## Finding the biaxial strain in the (0001) plane at which ZrTe2 (CdI2 type) has the desired Fermi velocity

To find the biaxial strain in the (0001) plane at which ZrTe2 (CdI2 type) has a Fermi velocity of 5.63 ×10⁵ m/s (within 0.05 ×10⁵ m/s), I ran PBE+D3(BJ) calculations in VASP 6.6.1. Calculations can only be done at -2, -1, 0, +1 and +2 %.

The first run, at 0 %, gives 5.35 ×10⁵ m/s. That is too low, and one run does not show which way to go, so the second run is at −1 %. It gives 5.61 ×10⁵ m/s. That meets the target within the tolerance, and the search ends there.